Question: at which biaxial strain in the (11-20) plane does the density of NbAu2 (P6/mmm) reach 15.87 g/cm³, within 0.05 g/cm³? I answer it with PET-MAD-S 1.6 calculations in UPET 0.3.1. I can only run the calculations at -4.5, -3, -1.5 and 0 %.

Starting point: 0 %, giving 15.62 g/cm³. The last result is too low, and stretching a crystal usually lowers its density. I therefore chose -3 % as the next setting. Result: 16.21 g/cm³. Taking the last two points as a straight line puts the target at roughly -1.3 %, so I go to -1.5 %, the nearest setting. It gives 15.90 g/cm³. That is inside the tolerance, and I need no further runs.